We need the biaxial strain in the (100) plane that brings the mean nearest-neighbour distance of CsNbWO6 (Imma) to 2.0650 Å, within 0.0020 Å. Runs are made with PBEsol in VASP. The run grid is fixed at 0, +1.5, +3 and +4.5 %. Points between these settings cannot be run.

We begin at +3 % and get 2.0955 Å. It is known that stretching a crystal usually moves its atoms apart. The value is too high, so +1.5 % is the next setting. It gives 2.0811 Å. A linear estimate puts the target near −0.2 %. The run at 0 %, the nearest available, gives 2.0637 Å. The target was 2.0650 Å. This result is within the tolerance, so the search stops.

For reference, each run is listed below in sequence.

```json
[
  {"strain (%)": 3, "mean nearest-neighbour distance (Å)": 2.0955},
  {"strain (%)": 1.5, "mean nearest-neighbour distance (Å)": 2.0811},
  {"strain (%)": 0, "mean nearest-neighbour distance (Å)": 2.0637}
]
```